# Biaxial strain in the (0001) plane as a control on the in-plane stress of Sr2NCl (R-3m)

The aim here is to find the biaxial strain in the (0001) plane at which Sr2NCl (R-3m) attains an in-plane stress of -2.4 GPa, to within 0.2 GPa. The in-plane stress is computed with PBEsol in SIESTA. No settings other than -2, -1, +1 and +2 % were considered in the runs.

The first run, at +2 %, gives 2.2 GPa.
The current value is too high, and the physics offers a clear guide here: more stretching needs more tensile stress. Following this, the search turns to -1 %, where the value is -1.2 GPa.
Fitting a straight line to the last two results gives an estimate of about -2.1 %. The nearest available choice is -2 %, where the calculation returns -2.5 GPa.
The value falls within the tolerance, and the search stops here, having used three runs.